In this search, the setting that changes is the share of In replaced by Ga, and the goal is a formation energy of -1.698 eV/atom for In2CdO4 (spinel), within 0.010 eV/atom. All runs use MACE-MPA-0+D3(BJ) in MACE. The calculations can only be carried out at a fixed set of settings, namely 0, 25, 50, 75 and 100 %.

We begin at 50 %, which gives -1.745 eV/atom. This falls short of the target. One result alone cannot tell us the direction to go, so we try 25 % next and get -1.700 eV/atom. With this, the target of -1.698 eV/atom is met within the tolerance, and no further runs are needed.